Finding the share of Ti replaced by Nb that gives TiC (rock salt) the wanted density

This memo describes a search for the share of Ti replaced by Nb at which TiC (rock salt) has a density of 4.9 g/cm³, within 0.1 g/cm³. Each run is a calculation with r2SCAN in the unnamed code. Only the settings 0, 25, 50, 75 and 100 % can be used for the calculations.

Starting at 75 %, the calculation gives 7.1 g/cm³.

The value is above the target. With only one run it is not yet clear which direction lowers it, so the next run is at 50 %, which gives 6.4 g/cm³.

That step was in the right direction but too short. We go further, to 25 %, which gives 5.7 g/cm³.

The result moved toward the target but did not reach it. Continuing in the same direction, the run at 0 % gives 4.9 g/cm³.

That is within the accepted range of the target, so the search finishes here.